Here the task is to tune the pressure until the Poisson's ratio of CaSe (rock salt) is 0.247, within 0.002. The runs are done with PET-OMAD-S in UPET 0.3.1. You can only run the calculation at the following settings: 0, 1, 2 and 4 GPa.

Starting at 0 GPa, we obtain 0.224.

With 2 GPa, the next run gives 0.248. This is the only direction left, because the first run used the last setting at one end of the range and its value was too low.

This is within the tolerance, so the search ends here.

By interpolation, the setting for exactly 0.247 is about 1.92 GPa.